Among 12 films with (001) faces, which one reaches an electron affinity of 3.81 eV within 0.08 eV? PBE calculations in VASP test one candidate at a time.

From earlier calculations, the candidates have the following values of band gap:

| candidate | crystal structure | film | band gap (eV) |
|---|---|---|---|
| SrCaGe(001) | Pnma | 18.4 Å | 0.15 |
| LaInO3(001) | Pnma | 11.5 Å | 2.06 |
| SrSnO3(001) | Pnma | 5.8 Å | 1.90 |
| MgSiO3(001) | C2/c | 5.0 Å | 3.21 |
| MgF2(001) | rutile | 7.7 Å | 5.89 |
| KNa2F3(001) | – | 8 Å, Na at the surface | 4.70 |
| CrO2(001) | P4_2/mnm | 4.4 Å | 0.49 |
| Si(001) | diamond | 10.9 Å, H-capped | 1.20 |
| LaLuO3(001) | Pnma | 11.6 Å | 3.10 |
| ZrO2(001) | P4_2/mnm | 8.2 Å | 2.98 |
| HfO2(001) | rutile | 11.3 Å | 3.46 |
| NaBiO2(001) | C2/c | 9.6 Å | 1.92 |

Among films with (001) faces, a larger band gap has mostly gone with a smaller electron affinity in earlier results, and the search uses this as a guide.

The first candidate is CrO2(001), with an electron affinity of 5.93 eV.

Since the value lies above the target, HfO2(001) is chosen next for its larger band gap of 3.46 eV. It yields 2.01 eV.

Drawing a straight line through the last two results gives a band gap of about 2.10 eV. LaInO3(001), with 2.06 eV, lies nearest and yields 3.42 eV.

A straight line through the last two results puts the target at a band gap of about 1.67 eV. Of the crystals left, SrSnO3(001) comes nearest (1.90 eV) and gives 3.32 eV.

For SrSnO3(001), the result moved the wrong way. The band gap is therefore not the only guide. Since the value lies below the target, Si(001) is chosen next for its smaller band gap of 1.20 eV. It yields 3.82 eV.

This is the crystal that was looked for, and the search stops here.